## On the biaxial strain in the (001) plane required for a given minimum direct gap of ZrSnO4 (C2)

This section seeks the biaxial strain in the (001) plane that brings the minimum direct gap of ZrSnO4 (C2) to 2.61 eV within 0.01 eV, using a series of PBEsol calculations in VASP 6.6.1. The set of settings at which calculations were possible is limited to 0, +0.5, +1 and +1.5 %.

The starting point is 0 %, for which the calculation returns 2.70 eV. A value that is too high at an extreme setting leaves only one direction open. Accordingly, +0.5 % was examined next, and it gave 2.67 eV.

On a linear estimate from the last two points, the target should be reached at roughly +1.50 %. At +1.5 %, the nearest setting available, the calculation gives 2.60 eV. The result is therefore within the tolerance, and the search concludes.